A target mean nearest-neighbour distance: choosing among crystals that contain sulfur

Suppose we need a mean nearest-neighbour distance of 2.4210 Å, within 0.0100 Å, and have 10 crystals that contain sulfur to choose from. Using LDA in Quantum ESPRESSO, we calculate the mean nearest-neighbour distance of one candidate after another. We already have the mean atomic mass for all of them, as listed below.

| candidate | mean atomic mass (u) |
|---|---|
| CdHgSeS (P3m1) | 106 |
| Li2NbOsS6 (R3) | 49 |
| SiS2 (Cc) | 31 |
| ZnHg6S7 (I-4m2) | 107 |
| GeS2 (I-42d) | 46 |
| FeS2 (Pnnm) | 40 |
| Zn3CdTe2S2 (P3m1) | 78 |
| Ti2S (CdI2 type) | 43 |
| Zn2SeS (P-4m2) | 60 |
| Re2Se3S (P3m1) | 107 |

We can use a trend from earlier results: in crystals that contain sulfur, a higher mean atomic mass usually comes with a larger mean nearest-neighbour distance.

Starting with CdHgSeS, we get a mean nearest-neighbour distance of 2.5403 Å. Too high. We pick a crystal with a lower mean atomic mass, Zn3CdTe2S2 (78 u), and get 2.4278 Å. That matches 2.4210 Å closely enough, and we have found our crystal.